For Ti4AlRu5 (P4/mmm), we search for the share of Ti replaced by Hf that gives a distance to the site's neighbours of 2.860 Å, within 0.002 Å, using r2SCAN+SOC as implemented in the unnamed code. We compute this quantity only at 0, 5, 12.5 and 25 %.

The first run, at 0 %, gives 2.817 Å. Because the first run sits at an extreme setting and its value falls short of the target, every remaining candidate lies on one side. The next run uses 12.5 % and yields 2.861 Å.

The result meets the tolerance, and no further runs are needed. An interpolation between the calculated points reaches 2.860 Å exactly at about 12.22 %.